I go through 14 crystals of space group C2 that contain tin one by one, calculating the mean nearest-neighbour distance with PBEsol in the unnamed plane-wave code, until one is within 0.050 Å of 2.870 Å.

Known mean atomic mass of each candidate:

| candidate | mean atomic mass (u) |
|---|---|
| Si3SnO8 | 27.6 |
| Au5Sn | 183.9 |
| Cd2Sn2AsP3 | 78.8 |
| Na4TiSnO6 | 29.5 |
| Ge7SnPb6 | 133.6 |
| CuAuSn6Bi2 | 139.1 |
| GeSnO4 | 42.6 |
| Cd2Sn2Sb3P | 107.3 |
| Ge3SnSe8 | 80.7 |
| Si4Sn | 46.2 |
| Si6GeSnO16 | 25.7 |
| SnSiO4 | 35.1 |
| Cu4PdSn | 79.9 |
| GeSn3Se8 | 88.4 |

Earlier results for crystals of space group C2 that contain tin show that those with a higher mean atomic mass mostly have a larger mean nearest-neighbour distance. I use this to choose the next candidate.

The first crystal I calculate is CuAuSn6Bi2, with a mean nearest-neighbour distance of 2.793 Å. Below target, so I go to Au5Sn, with a higher mean atomic mass of 183.9 u, and get 2.889 Å. It matches 2.870 Å within the tolerance, so this is the crystal I wanted.